Our question concerns Al2B4PN5 (Cm): for which biaxial strain in the (001) plane is its band gap equal to 1.119 eV, within a tolerance of 0.020 eV? We answer it by calculation, using VASP with rev-vdW-DF2. Only the settings -0.8, 0, +0.8 and +1.6 % are available for the calculations.

At +1.6 %, the calculated value is 1.228 eV.

Since the first run sat at the edge of the available settings and its value was too high, the remaining settings all lie on one side. Of these, +0.8 % is tried next and gives 1.124 eV.

This lies within the tolerance, and we stop the search at this point.